We look for the share of Cd replaced by Zn at which CdCuAg (Imma) has a lattice parameter b of 5.486 Å. A difference of 0.003 Å is allowed. The runs use PBEsol in GPAW. Only a fixed set of settings can be used. These are 0, 25, 50, 75 and 100 %.

At 50 %, the first run gives 5.480 Å. We are below the target. To find the direction, we also run at 100 %. This gives 5.436 Å. This moved away from the target. The next run is at 25 %, on the other side. The result is 5.488 Å. This is close enough to 5.486 Å. The search ends after three runs. By interpolation, the setting for exactly 5.486 Å is about 31.3 %.